### Finding a target maximum zone-centre phonon frequency without LO shift within crystals of three elements

Here I try to find, out of 12 crystals of three elements, one whose maximum zone-centre phonon frequency without LO shift is 787.1 cm⁻¹ within 20.0 cm⁻¹. Each candidate is calculated separately with PET-OMAD-S in UPET 0.3.1. Below, the candidates are listed with their known mean atomic mass.

```
candidate           mean atomic mass (u)
Ti7NbN8 (C2/m)                     33.75
AlMo3C2 (P6_3/mmc)                 56.48
Pt6SbP (I4mm)                     165.40
Zr2SiGe (P2_1/m)                   70.79
AlGa2N3 (P3m1)                     34.74
MgHg2Te3 (I-4m2)                  134.71
TiSi2C3 (I-4m2)                    23.34
CuInS2 (I-42d)                     60.62
AgPtIr3 (R3m)                     175.92
YIn5N6 (P2/m)                      62.25
In5AsP4 (Cm)                       77.29
B6AsP5 (Cm)                        24.55
```

In earlier results for crystals of three elements, the maximum zone-centre phonon frequency without LO shift mostly falls as the mean atomic mass rises, so a higher mean atomic mass points to a lower maximum zone-centre phonon frequency without LO shift. I picked candidates on that basis.

My first calculation is for Pt6SbP and gives 260.6 cm⁻¹. The result is too low. I move to a lower mean atomic mass and try AlGa2N3 (34.74 u), which gives 736.1 cm⁻¹. That is too low, so I take a crystal with a lower mean atomic mass next: TiSi2C3, with 23.34 u. It gives 816.3 cm⁻¹. The last two results, joined by a straight line, suggest a mean atomic mass of about 27.49 u. I take B6AsP5 (24.55 u) as the nearest candidate left and get 788.8 cm⁻¹. This crystal meets the target of 787.1 cm⁻¹, which ends the search.